## Target minimum direct gap among crystals of space group P3m1

The aim is to find, among 11 crystals of space group P3m1, one with a minimum direct gap of 1.144 eV (tolerance 0.200 eV). Candidates are calculated one by one using r2SCAN+rVV10 in VASP. Geometry relaxation was done separately with r2SCAN, and the resulting structures were used as they stood. The candidates and their previously known mean atomic mass are listed here.

| candidate | mean atomic mass (u) |
|---|---|
| ZrSi3O8 | 25 |
| Cd4Te3Se | 114 |
| ZrHfTiO6 | 46 |
| TiSi3O8 | 22 |
| AlIn3P4 | 62 |
| CdPbSeS | 108 |
| SiC | 20 |
| HfSi3O8 | 33 |
| Al2Ga6AsP7 | 48 |
| Al5BN6 | 19 |
| MgZn2CdO4 | 41 |

The choice was guided by earlier results for crystals of space group P3m1: where the mean atomic mass is higher, the minimum direct gap is mostly smaller.

1. A first calculation for ZrHfTiO6 returns 2.367 eV.
2. With the result too high, the next choice is AlIn3P4, which has a higher mean atomic mass (62 u). The calculation gives 1.503 eV.
3. To bring the value down, a candidate with a higher mean atomic mass is needed. CdPbSeS, whose mean atomic mass is 108 u, gives 1.197 eV.

The search ends with this crystal, whose result is within the tolerance.